**Worked example: choosing from crystals that contain bismuth by bulk modulus**

Here we search 13 crystals that contain bismuth for a bulk modulus of 116.20 GPa, allowing 5.00 GPa either way. Every calculation is a SevenNet-l3i5+D3(BJ) run in SevenNet 0.13.0, made for one candidate before moving on. For each candidate the volume per atom has been calculated before, and the values are listed in the table.

\begin{tabular}{lr}
\hline
candidate & volume per atom (Å³) \\
\hline
Na2NbBiO6 (R3) & 12.7 \\
Y4NbBi2SbO14 (C2/m) & 14.0 \\
Bi2Sb2Te2Se3S (Cm) & 28.3 \\
TaBi2AsO8 (P2/c) & 15.1 \\
BiSbTe2Se (R3m) & 30.6 \\
Bi4SeS5 (Pm) & 25.6 \\
Bi2Sb2Te5Se (Pm) & 31.7 \\
HfRhBi (half-Heusler) & 21.5 \\
BiSb3Te2Se4 (Pm) & 28.2 \\
Bi2Te2O (C2/m) & 26.9 \\
AlGaBi2O6 (R3) & 11.5 \\
BiSb2AsTe4S2 (Cm) & 29.0 \\
ScBiO4 (I-4) & 28.3 \\
\hline
\end{tabular}

Among crystals that contain bismuth, a larger volume per atom has mostly gone with a lower bulk modulus in earlier results, and this guides which candidate to try.

The first candidate is BiSb2AsTe4S2, whose bulk modulus comes out at 27.05 GPa. Too low, so a smaller volume per atom is wanted. We take TaBi2AsO8 (15.1 Å³), which yields 119.49 GPa. With this result we have found the crystal sought, and the search ends.